We sought, among 12 crystals that contain nickel, a crystal with a longitudinal speed of sound of 6.97 km/s to within 0.10 km/s. Candidates were calculated one after another with r2SCAN using the unnamed plane-wave code. For each candidate, the mean nearest-neighbour distance is already available from earlier calculations and is given in the table below.

| candidate | mean nearest-neighbour distance (Å) |
|---|---|
| Ta8Ni3Pt (P422) | 2.56 |
| Zr4NiPd3Sn4 (P-43m) | 2.69 |
| HfNiRuSi2 (I-4m2) | 2.43 |
| Al2NiRu (P4/mmm) | 2.54 |
| NiPtW2 (Pmmm) | 2.61 |
| Co2Ni4Pt3 (C2/m) | 2.52 |
| SrTiNiAs2 (I-4m2) | 2.63 |
| Ni3Pt (Cu3Au type) | 2.56 |
| NiPdSn2 (P-3m1) | 2.63 |
| NiW (P4/mmm) | 2.64 |
| HfTiNi2O6 (R3) | 1.96 |
| Li2NiO2 (Immm) | 1.90 |

Earlier results for crystals that contain nickel show that those with a larger mean nearest-neighbour distance mostly have a lower longitudinal speed of sound. This trend was used to guide the choice among the candidates.

The calculation for Ni3Pt, taken first, gives 5.19 km/s.

To raise the result, we selected a crystal with a smaller mean nearest-neighbour distance: HfTiNi2O6, at 1.96 Å. Its calculation yields 6.56 km/s.

The value lies below the target. The next candidate, Li2NiO2, has a smaller mean nearest-neighbour distance of 1.90 Å and gives 7.03 km/s.

This agrees with the target of 6.97 km/s within the tolerance, so this crystal is the one sought, identified after three runs.